The aim is to find, among 11 crystals of space group P3m1, one whose Fermi velocity equals 6.120 ×10⁵ m/s within 0.100 ×10⁵ m/s. Candidates are calculated one at a time with revTPSS, using VASP 6.6.1. The crystal structures had been relaxed with PBEsol before these calculations. For each candidate, the mean atomic mass is available in advance, as listed below.

\begin{tabular}{lr}
\hline
candidate & mean atomic mass (u) \\
\hline
PdPtSbP & 113.6 \\
GaInAsN & 68.4 \\
CoNiPd2 & 82.6 \\
MnPbAsP & 92.0 \\
Co2NiPt & 92.9 \\
Ni2PCl & 46.0 \\
Co2NiRh & 69.9 \\
Ni2PI & 68.8 \\
Ni2PF & 41.8 \\
Ni2PBr & 57.1 \\
AlCo & 43.0 \\
\hline
\end{tabular}

Among crystals of space group P3m1, a higher mean atomic mass mostly goes with a higher Fermi velocity, according to earlier results. The search uses this trend. For Co2NiPt, the first candidate, the Fermi velocity comes out as 3.766 ×10⁵ m/s. Since the result falls short of the target, the next candidate has a higher mean atomic mass. This is PdPtSbP (113.6 u), which gives 6.071 ×10⁵ m/s. It is the crystal that was looked for, and the search ends here.